**Tuning the uniaxial stress of Ni3PdSi3Ge (Pm) by varying the strain along [010] under uniaxial stress**

At which strain along [010] under uniaxial stress does the uniaxial stress of Ni3PdSi3Ge (Pm) reach -0.97 GPa, within 0.09 GPa? Answered by PET-OMat-S calculations in UPET. Settings other than -2, -1, +1 and +2 % cannot be run.

The first setting, -1 %, gives -0.57 GPa. Because more stretching needs more tensile stress and the current value is too high, -2 % is tried next. It gives -1.02 GPa. This is within tolerance, and the search ends after two runs. By interpolation between runs, -0.97 GPa itself lies at about -1.89 %.